The search seeks, among 11 crystals of space group R3m that contain sulfur, one with a density of 5.7 g/cm³ to within 0.1 g/cm³, calculating each candidate in turn with PBE in SIESTA. The mean atomic mass of each candidate is already known:

```
candidate  mean atomic mass (u)
SrMgSO                     40.0
Cd5SeS4                    76.9
InAuTeS                   117.9
Ti4SeS7                    41.2
MgCu4S5                    43.9
MnCdS2                     57.9
Ge4SeS7                    49.5
ZnHgS2                     82.5
SnPbTeS                   121.4
CaMgSO                     28.1
BaMgSO                     52.4
```

Candidates are selected according to a trend among crystals of space group R3m that contain sulfur: earlier results show that a higher mean atomic mass mostly goes with a higher density.

The first calculation, of SrMgSO, yields 3.7 g/cm³.

Since the value is too low, ZnHgS2 follows, with its higher mean atomic mass of 82.5 u. The result is 5.7 g/cm³.

The search ends here, as this crystal fulfils the requirement.